The density of Ba2ScNbO6 (P4/mmm) is to reach 5.362 g/cm³, within 0.040 g/cm³, by a suitable choice of share of Ba replaced by Sr. Calculations with MACE-MPA-0 in MACE 0.3.16 find it. The search is restricted to 0, 25, 50, 75 and 100 %, since no other settings can be run.

We begin at 0 % and obtain 5.796 g/cm³. Result of the first run: too high, at the end of the range. Hence the search continues on the one remaining side, with 50 %, which gives 5.361 g/cm³. This lies within the tolerance, so the search ends after two runs. An interpolation between the runs gives about 49.9 % for exactly 5.362 g/cm³.